**Search among crystals that contain titanium for a wanted formation energy**

This search went through 9 crystals that contain titanium to find one with a formation energy of -0.38 eV/atom, within 0.09 eV/atom, with the formation energy obtained for each candidate in turn from PBEsol calculations in VASP. Before the search began, we collected the mean nearest-neighbour distance of each candidate from earlier calculations, as shown in the table.

```
candidate      structure  mean nearest-neighbour distance (Å)
Ti4Sn2CN           P-3m1                                2.310
TiIrSi4             Amm2                                2.533
Li4Ti2SiGeO10      P-4m2                                1.776
Ti2WSi5Ge             C2                                2.534
HfTi5N6            P-6m2                                2.125
Li8TiO6              R-3                                1.922
Sr2TiSnO6          Fm-3m                                2.126
TiMo3               P2/m                                2.666
TiCrN2              P3m1                                2.052
```

For crystals that contain titanium, earlier results had shown that the mean nearest-neighbour distance and the formation energy mostly rose together, with a larger mean nearest-neighbour distance giving a higher formation energy. We relied on this when choosing.

The calculation for the first candidate, Ti4Sn2CN, gave -1.03 eV/atom.

Since the value was too low, the next candidate had a larger mean nearest-neighbour distance. This was TiIrSi4, with a mean nearest-neighbour distance of 2.533 Å, and it gave -0.38 eV/atom.

This was the crystal in question, found after two runs.